Picking from crystals that contain magnesium a crystal with the right minimum direct gap

To find a crystal with a minimum direct gap of 6.44 eV (within 0.10 eV) among 11 crystals that contain magnesium, I ran PBE0 calculations in VASP 6.6.1, one candidate after another. For the geometries, I used structures that had been relaxed with LDA beforehand.

We already have the mean atomic mass for all of them, as listed here.

| candidate | mean atomic mass (u) |
|---|---|
| Mg2SeS (P3m1) | 40 |
| NaMgP (P6_3mc) | 26 |
| MgZn2S3 (P3m1) | 42 |
| Mg3ZnO4 (Pm-3m) | 25 |
| Mg3Zn5O8 (Pm) | 33 |
| Mg3ZnO4 (P4/mmm) | 25 |
| Mg3TeS2 (P3m1) | 44 |
| MgTe (zinc blende) | 76 |
| Mg2TiO4 (P4_122) | 23 |
| Mg2SiGeN4 (Pc) | 26 |
| Mg3ZnO4 (R-3m) | 25 |

Past results for crystals that contain magnesium show the mean atomic mass and minimum direct gap moving in opposite directions for the most part, with a higher mean atomic mass generally meaning a smaller minimum direct gap. That shaped the order of the search.

For Mg2SiGeN4, the first candidate, the minimum direct gap came out as 5.99 eV.

With the result too low, I turned to Mg3ZnO4 (Pm-3m), which has a lower mean atomic mass (25 u), and obtained 6.34 eV.

With 6.34 eV, Mg3ZnO4 (Pm-3m) is within range of 6.44 eV, which ended the search after two runs.